**Target maximum zone-centre phonon frequency without LO shift for Al2Ru (Fddd): search over biaxial strain in the (100) plane**

Calculations with r2SCAN in the unnamed plane-wave code are used to determine the biaxial strain in the (100) plane at which the maximum zone-centre phonon frequency without LO shift of Al2Ru (Fddd) equals 476.4 cm⁻¹, within 0.9 cm⁻¹. Runs can be performed at -1, -0.5, 0, +0.5 and +1 %, and at no other setting.

The search starts at +1 %, with a result of 467.7 cm⁻¹. The first run used the extreme setting at one end of the available range, and its value was already too low. Only settings on one side of it could therefore raise the value, and the next run used 0 %, which gave 476.4 cm⁻¹. This meets the target within the tolerance. In total, two runs were needed.